Target: a minimum direct gap of 6.8 eV, within 0.2 eV, among 12 crystals of space group I-42d. Calculations are mBJ in VASP 6.6.1, one candidate per run. The crystal structures had been relaxed with r2SCAN before these calculations.

I list the known mean atomic mass of every candidate here:

| candidate | mean atomic mass (u) |
|---|---|
| Zn2SiO4 | 32 |
| SnSe2 | 92 |
| AgPN2 | 42 |
| ZnSnSb2 | 107 |
| ZnSnAs2 | 83 |
| CaGeH2O4 | 22 |
| ZnSnP2 | 62 |
| GaAgSe2 | 84 |
| ZnBeO2 | 27 |
| ZnSnN2 | 53 |
| BaGeH2O4 | 34 |
| GaAgTe2 | 108 |

I go by a trend among crystals of space group I-42d: a higher mean atomic mass usually comes with a smaller minimum direct gap.

First run: GaAgSe2, with a minimum direct gap of 1.5 eV.

Below target. Next candidate: CaGeH2O4, mean atomic mass 22 u, which is lower. It gives 6.7 eV.

Close enough to 6.8 eV. This is the one.